To find the pressure giving AlInO3 (P6_3/mmc) a minimum direct gap of 2.532 eV (tolerance 0.009 eV), a series of PBE+D3 calculations was run in SIESTA. Only the settings 0, 1.5, 3 and 4.5 GPa can be run.

The search starts at 0 GPa, with a result of 2.403 eV. Because the first run was made at an end setting and gave a value below the target, the search can continue on one side only. The next run uses 3 GPa and gives 2.529 eV. The deviation from the target is within the tolerance, which ends the search.